This search goes through 8 crystals of two elements one at a time, calculating the minimum optical phonon frequency with PBE+D3 in VASP, until one reaches 304 cm⁻¹ within 7 cm⁻¹.

Values of volume per atom already calculated for the candidates:

```
candidate,structure,volume per atom (Å³)
AlN,wurtzite,10.49
NaSb,P4/mmm,25.14
BeCl2,Ibam,23.00
GeSn,Pmma,29.83
LiBi,P4/mmm,23.00
NaPb,P4/mmm,27.59
LiC,Immm,11.36
Mg3As2,P-3m1,20.86
```

Among crystals of two elements, a larger volume per atom has mostly gone with a lower minimum optical phonon frequency in earlier results. The search uses this as a guide.

First up is LiBi, which gives 189 cm⁻¹. Since that is too low, LiC is run next for its smaller volume per atom (11.36 Å³). It gives 301 cm⁻¹. This is the crystal we were looking for, so the search stops here.